**The biaxial strain in the (001) plane required for a given in-plane stress of AlP (zinc blende)**

The aim is to establish the biaxial strain in the (001) plane for which the in-plane stress of AlP (zinc blende) lies within 0.2 GPa of 1.7 GPa. To this end, runs at several settings were made with r2SCAN in VASP. The available settings are restricted to -1.6, -0.8, +0.8 and +1.6 %, and no intermediate values can be computed.

The initial run is made at +1.6 %. It gives 2.1 GPa. The next run uses -0.8 % and gives -1.1 GPa. This setting was chosen because the value so far was too high, and more stretching needs more tensile stress. As -0.8 % and +1.6 % give results on opposite sides of the target, the next run is placed between them, at +0.8 %. Its result is 1.1 GPa. For the neighbouring settings +0.8 % and +1.6 %, the results lie on either side of the target of 1.7 GPa. Neither is close enough to it. A linear estimate puts the target at about +1.28 %, and the closest of the available settings is +1.6 %, which gives 2.1 GPa.